# Which of the crystals that contain lanthanum has the wanted elastic constant C12

An elastic constant C12 of 73.32 GPa, to within 3.00 GPa, is wanted from among 11 crystals that contain lanthanum. The elastic constant C12 is worked out in SevenNet 0.13.0 with SevenNet-l3i5, one crystal at a time. From earlier calculations, the candidates have the following values of volume per atom.

| candidate | structure | volume per atom (Å³) |
|---|---|---|
| La2LuAlO6 | R-3 | 12.917 |
| LaFe2RuO6 | R3 | 12.127 |
| LaAl2B | P6_222 | 18.623 |
| LaB6 | Pm-3m | 10.251 |
| LaCeTa2SeS | P4mm | 25.166 |
| LaScAl2O6 | Fm-3m | 10.420 |
| LaScAlBiO6 | R3 | 13.551 |
| LaCeTa2Te2 | P4mm | 29.616 |
| LaYAl2O6 | P4/mmm | 10.682 |
| La3GaO | Pm-3m | 25.711 |
| La2YAlO6 | R-3 | 13.362 |

Among crystals that contain lanthanum, a larger volume per atom has mostly gone with a lower elastic constant C12 in earlier results. The search uses this as a guide, within crystals that contain lanthanum.

1. For LaFe2RuO6, the first candidate, the elastic constant C12 is 127.07 GPa.
2. Too high. The next candidate should have a larger volume per atom, so LaCeTa2SeS (25.166 Å³) is tried. It gives 87.43 GPa.
3. That is too high, so next comes a crystal with a larger volume per atom: LaCeTa2Te2, at 29.616 Å³. It gives 70.51 GPa.

The crystal matches the target of 73.32 GPa, so no further crystals need checking.